## Setting the transverse strain of MgZn2O3 (Cmc2_1) by adjustment of the strain along [010] under uniaxial stress

The question is at which strain along [010] under uniaxial stress the transverse strain of MgZn2O3 (Cmc2_1) reaches -0.583 %, to within 0.050 %. Calculations with VASP at the PBE level are used to answer it. Calculations are, however, available only at -1.6, -0.8, +0.8 and +1.6 %, so the answer must be drawn from these settings alone.

We begin at +0.8 %, which gives -0.276 %.

Because a crystal that is stretched in one direction usually shrinks across it, a value that is too high indicates which side of the range to explore. The next run, at +1.6 %, yields -0.549 %.

With the target met to within the tolerance, nothing further is required.